I looked for the pressure at which NiRuGe2 (P2_1) has a lattice parameter c of 4.755 Å, within 0.006 Å. The runs used PBE in CP2K. The calculations can only be done at 0, 4, 8 and 12 GPa, so those are the values to pick from.

First I tried 0 GPa. The result was 4.839 Å.

The value is too high. From physics, pressure usually shortens the lattice parameters. So the next run uses 4 GPa. The result is 4.793 Å.

A straight line through the last two runs reaches the target at about 7.3 GPa. The nearest available setting is 8 GPa. It gave 4.753 Å.

This lies within the tolerance of the target. The search took three runs.

All runs are in the table below, first to last.

| pressure (GPa) | c (Å) |
|---|---|
| 0 | 4.839 |
| 4 | 4.793 |
| 8 | 4.753 |